We look for the strain along a shortest lattice vector under uniaxial stress that gives Mo2Se3S (single layer) a minimum direct gap of 1.58 eV, within 0.01 eV. Each run is a PBE calculation in FLEUR. The structures used here come from an earlier relaxation with PBEsol, which is another method. The available settings are 0, +0.8, +1.6 and +3.2 %. No other values can be used.

First we calculate at +1.6 %. This gives 1.55 eV.

Too low. With only one run, the direction is unknown. So we try +3.2 % next and get 1.48 eV.

A straight line through the last two points crosses the target near +0.91 %. The closest setting we can run is +0.8 %. It gives 1.58 eV.

The result at +0.8 % is 1.58 eV. This is close enough to 1.58 eV, so we stop here.